### Li4BrCl3 (Cmmm): finding the strain along [100] under uniaxial stress that gives the wanted volume per atom

At which strain along [100] under uniaxial stress does the volume per atom of Li4BrCl3 (Cmmm) reach 17.81 Å³, within 0.02 Å³? I answered this with PBE calculations in VASP. Runs are possible at -3, -2, -1 and 0 % and at no other settings.

First run: -1 %, result 17.91 Å³. The result so far is too high. Since stretching a crystal usually gives it more volume, I moved to -2 %, which gives 17.81 Å³. That is within the tolerance, so the search ends here.